We have 11 crystals that contain zinc and want one with a minimum direct gap of 2.021 eV, within 0.060 eV. The minimum direct gap is calculated for one candidate at a time, with PW91 using GPAW.

We begin with what is already known. Earlier calculations provide the mean nearest-neighbour distance for every candidate, and these values are collected here.

```
candidate    structure  mean nearest-neighbour distance (Å)
ZnSe          wurtzite                               2.4779
ZnBeSe2           P3m1                               2.3069
ZnSn2SeS2         P3m1                               2.5556
Mg3ZnSe4         P-6m2                               2.5769
ZnCd3S4           P3m1                               2.4803
MgZnO2           I-42d                               1.9884
ZnCd2SeS2         P3m1                               2.5041
ZnS           wurtzite                               2.3538
ZrZnF6           Fm-3m                               2.0172
ZnSe       zinc blende                               2.4783
Zn2SeS             R3m                               2.3849
```

For crystals that contain zinc, a larger mean nearest-neighbour distance has mostly gone together with a smaller minimum direct gap in earlier results. We use this to decide which candidate to try.

The search starts with Zn2SeS, which gives 1.341 eV. That is too low, so the next candidate should have a smaller mean nearest-neighbour distance: ZnBeSe2, at 2.3069 Å. It gives 2.126 eV. A straight line through the last two results puts the target at a mean nearest-neighbour distance of about 2.3173 Å. Of the remaining candidates, ZnS comes nearest, with 2.3538 Å, and gives 2.058 eV. This crystal therefore meets the target, and the search stops after three runs.